We want the pressure at which TaC (rock salt) has a Young's modulus of 591 GPa, to within 2 GPa, and we find it with LDA calculations in VASP. The possible settings are 0, 2.5, 5 and 7.5 GPa. Runs at other values are not an option.

The first run, at 0 GPa, gives 580 GPa.

The opening run sat at one end of the range of settings, and its value was too low. With only one direction left to explore, we move to 2.5 GPa, which produces 592 GPa. With this result inside the tolerance, the search is complete after two runs.